### Crystals of space group C2/m that contain selenium: search by density

Among 11 crystals of space group C2/m that contain selenium, one with a density of 5.676 g/cm³ (tolerance 0.100 g/cm³) is wanted. Candidates are calculated singly with PBE in CP2K. The table below lists the known mean atomic mass for every candidate.

| candidate | mean atomic mass (u) |
|---|---|
| Cd4SeS3 | 78.1 |
| Sn5SeS4 | 80.1 |
| InCuSe2 | 84.1 |
| MgCdSe2O8 | 35.2 |
| Ge3Sn2Se5 | 85.0 |
| PdTeSe | 104.3 |
| LiNbSe3 | 67.4 |
| Ge4Sn3Se7 | 85.7 |
| Pb4SeS3 | 125.5 |
| Li5TaSe5 | 55.5 |
| Mn2SeS | 55.2 |

Among crystals of space group C2/m that contain selenium, a higher mean atomic mass has mostly gone with a higher density in earlier results. The search uses this to pick candidates.

First, Sn5SeS4 is calculated, giving a density of 5.130 g/cm³. The result is below the target. We move to a higher mean atomic mass and try Ge4Sn3Se7 (85.7 u), which gives 5.654 g/cm³. The search therefore ends here, with this crystal as the one sought.